This memo records a search for the biaxial strain in the (0001) plane at which LaLuO3 (P3m1) has a volume per atom of 14.97 Å³, within 0.01 Å³, using PBE in VASP 6.6.1. The set of permitted settings is 0, +0.5, +1 and +1.5 %. Runs outside this set are not possible.

Run 1 at 0 %: 14.86 Å³. The current value is too low. Since stretching a crystal usually gives it more volume, the next run uses +1 %. It gives 14.97 Å³. This satisfies the tolerance, so no further runs are needed. Total: two runs.